# Screening of films with (010) faces for a target ionisation energy

It is to be found which of 10 films with (010) faces reaches an ionisation energy of 4.59 eV to within 0.10 eV. For this, PBEsol calculations in VASP are run on one candidate at a time.

Earlier calculations provide the band gap of every candidate, as shown below.

```json
[
  {"candidate": "TiGeO4(010)", "crystal structure": "Cmmm", "film": "12.9 Å", "band gap (eV)": 1.34},
  {"candidate": "SiGe(010)", "crystal structure": "Imm2", "film": "5.9 Å, H-capped", "band gap (eV)": 1.32},
  {"candidate": "Sc4AlN5(010)", "crystal structure": "Immm", "film": "4.4 Å", "band gap (eV)": 0.70},
  {"candidate": "Sr3As4(010)", "crystal structure": "Fdd2", "film": "8.9 Å", "band gap (eV)": 0.65},
  {"candidate": "MgSiN2(010)", "crystal structure": "Pna2_1", "film": "12.9 Å", "band gap (eV)": 3.01},
  {"candidate": "ZrHfSeO3(010)", "crystal structure": "–", "film": "10 Å, Se at the surface", "band gap (eV)": 1.88},
  {"candidate": "GaPN2O(010)", "crystal structure": "Cm", "film": "17.6 Å", "band gap (eV)": 2.91},
  {"candidate": "ZnCdHgTe3(010)", "crystal structure": "Imm2", "film": "4.5 Å", "band gap (eV)": 1.56},
  {"candidate": "AlGa2N3(010)", "crystal structure": "Immm", "film": "6.2 Å", "band gap (eV)": 0.43},
  {"candidate": "SiGeO4(010)", "crystal structure": "Pc", "film": "15.3 Å", "band gap (eV)": 1.64}
]
```

Earlier results for films with (010) faces show that those with a larger band gap mostly have a higher ionisation energy. This trend is used to guide the choice of candidates.

1. A first calculation was made for MgSiN2(010), giving 5.53 eV.
2. That is too high, so the next candidate should have a smaller band gap: ZrHfSeO3(010), with a band gap of 1.88 eV. It gives 6.45 eV.
3. Contrary to the rule of thumb, ZrHfSeO3(010) gave a value further from the target, which shows that the band gap does not decide the matter alone. The search was then continued. Since the result was too high, Sc4AlN5(010) was chosen next for its smaller band gap of 0.70 eV. A value of 3.56 eV was obtained.
4. The linear estimate based on the last two results is a band gap of about 1.12 eV. Since SiGe(010), with 1.32 eV, comes nearest among the remaining candidates, it was chosen, and 4.66 eV was found.

With this result, the crystal sought is identified, and the search is stopped.